### Screening crystals of space group Cm for a specified effective hole mass

The question in this section is which of 13 crystals of space group Cm has an effective hole mass of 0.550 mₑ, to within 0.080 mₑ. The effective hole mass was calculated one candidate at a time with r2SCAN+rVV10 in VASP 6.6.1. The geometries come from an earlier relaxation with PBEsol. Values of the minimum direct gap from earlier calculations are available for all the candidates and are listed in the table.

| candidate | minimum direct gap (eV) |
|---|---|
| Sc2GaInS6 | 2.086 |
| Ga4Sb2AsP | 0.588 |
| Si3Ge4Sn3 | 0.472 |
| AlGaInN3 | 1.728 |
| Mg5PbSe4S2 | 2.215 |
| Al4Sb2AsP | 1.290 |
| Zn5PbSe4S2 | 2.013 |
| Ge3TeSeS | 0.412 |
| YSc3B2N6 | 2.608 |
| AlGa3AsP3 | 1.921 |
| HfTi3O8 | 3.453 |
| ScAl2GaN4 | 3.779 |
| Zn2GeO3 | 1.982 |

In earlier results for crystals of space group Cm, the minimum direct gap and the effective hole mass mostly rise together, with a larger minimum direct gap going with a larger effective hole mass, and this guided the choice.

The first candidate is Zn2GeO3, and its effective hole mass comes out as 1.669 mₑ. The value is above the target, so the next candidate has a smaller minimum direct gap. This is Ga4Sb2AsP (0.588 eV), which gives 0.102 mₑ. A linear estimate based on the last two results suggests a minimum direct gap of about 0.987 eV. Of the remaining crystals, Al4Sb2AsP (1.290 eV) lies nearest to this, and its result is 0.251 mₑ. As this is too low, a crystal with a larger minimum direct gap was needed, and AlGaInN3, at 1.728 eV, gives 0.492 mₑ. AlGaInN3 meets the target with 0.492 mₑ, so the search ended after four runs.